Target: a formation energy of -3.6183 eV/atom, within 0.0500 eV/atom, among 10 crystals that contain zirconium. Candidates were calculated one by one with r2SCAN in VASP. The table gives the volume per atom of each candidate, taken from earlier calculations.

```
candidate,volume per atom (Å³)
ZrSnSe4 (Cmmm),27.1
Zr2W3MoN6 (Cm),10.8
Zr3Nb2C5 (I4/mmm),12.4
ZrTi2Nb2N5 (R3m),10.5
ZrHf2SiO8 (P-42m),10.4
Zr2TaAlW4 (P4/mmm),17.4
ZrHfW2S8 (C2/m),20.4
ZrTi2NbN4 (P4/mmm),10.6
Zr3CN2 (P-3m1),12.4
Zr5HfN6 (P-6m2),12.0
```

Going by earlier results for crystals that contain zirconium, candidates with a larger volume per atom should mostly have a higher formation energy, so the choice is made on that basis.

We began with Zr3CN2, which gives -1.5856 eV/atom. The result is above the target, so we moved to ZrHf2SiO8, whose volume per atom is smaller at 10.4 Å³. It gives -3.6338 eV/atom. That identifies the crystal sought, and no further candidates are needed.